**Finding a crystal with a wanted mean nearest-neighbour distance among crystals of space group Amm2 that contain gold**

We are looking for a crystal among 11 crystals of space group Amm2 that contain gold whose mean nearest-neighbour distance is 2.654 Å, to within 0.009 Å. Each candidate is calculated with r2SCAN in GPAW 26.7.0, one after the other. The mean atomic mass is already known for each candidate and is listed in the table below.

```
candidate   mean atomic mass (u)
Cu5AuSn2                      94
CuAuPt4Sn2                   160
YNbCoAu                      109
CuAg4AuSn2                   116
CuAuPd4Sn2                   115
SrLaAuSi3                     85
AgAu2Sb                      156
BaLaAuSi3                     93
Ni4CuAuSn2                    92
CaLaAuSi3                     77
AgAu2Sn                      155
```

For crystals of space group Amm2 that contain gold, previous results suggest that the mean atomic mass and the mean nearest-neighbour distance tend to rise together: a higher mean atomic mass mostly means a larger mean nearest-neighbour distance. The search makes use of this.

A first run for AgAu2Sb yields 2.839 Å. Too high. We therefore moved to a lower mean atomic mass and took Cu5AuSn2, with 94 u. It yields 2.648 Å. With this value inside the tolerance, the search is complete and this crystal is the answer.